The task is to find a crystal with an effective electron mass of 0.35 mₑ, within 0.01 mₑ. There are 10 crystals that contain magnesium to choose from. We calculate them one by one with PBEsol in GPAW. Below is the band gap of each candidate, as found in earlier calculations.

```
candidate     structure  band gap (eV)
MgSiN2           Pna2_1           4.07
MgSiO3              R-3           6.04
Mg4ZrSi2SnN8         P1           2.55
Mg4As2S           P-6m2           0.55
KLiMgTe2          I-4m2           2.15
Mg3Cd3Se2S4          Cm           0.51
Mg2Cd2Te2SeS       Pmm2           1.14
MgTiO3              R3m           2.26
MgPb2Se2S          Immm           0.53
MgZn5Te3Se3        P3m1           0.69
```

Earlier results for crystals that contain magnesium show a pattern. Those with a larger band gap mostly have a larger effective electron mass. We use this to choose the next candidate.

Our first choice is Mg4As2S. The calculated effective electron mass is 0.13 mₑ. Too low. We need a larger band gap, so we take MgSiN2 (4.07 eV). It gives 0.36 mₑ. This is the crystal we want. It took two runs to find it.